## Required pressure for a target mean nearest-neighbour distance in MgGa2SiO6 (P-6m2)

This memo tracks a search on MgGa2SiO6 (P-6m2). The pressure is varied until the mean nearest-neighbour distance is 1.846 Å within 0.001 Å. All runs use PBE in SIESTA. Results can be obtained only for 0, 1.5, 3 and 4.5 GPa.

First run, at 0 GPa: 1.850 Å.

It is known that pressure usually brings the atoms closer together. The value is too high, so 3 GPa is the next setting. It gives 1.842 Å.

By a straight line through the last two results, the target lies at about 1.5 GPa. Closest setting: 1.5 GPa. It gives 1.846 Å.

The result is close enough to 1.846 Å. The search ends here, after three runs.

Table of all runs, in the order performed:

| pressure (GPa) | mean nearest-neighbour distance (Å) |
|---|---|
| 0 | 1.850 |
| 3 | 1.842 |
| 1.5 | 1.846 |